### Finding the share of S replaced by Se that gives PbS (rock salt) its wanted lattice parameter a

The aim is to find the share of S replaced by Se at which PbS (rock salt) attains a lattice parameter a of 5.9007 Å, to within 0.0100 Å. Calculations with PET-OMAD-S in UPET provide the answer. Only the settings 0, 25, 50, 75 and 100 % enter the calculations, so the answer must come from among them.

At 50 %, the first calculation yields 6.0080 Å.

The value lies above the target. One run alone does not reveal the direction, so we try 100 % next and obtain 6.1043 Å.

The last step goes the wrong way, so the next run lies on the other side, at 0 %, and gives 5.9049 Å.

The value now falls within the tolerance, which ends the search after three runs.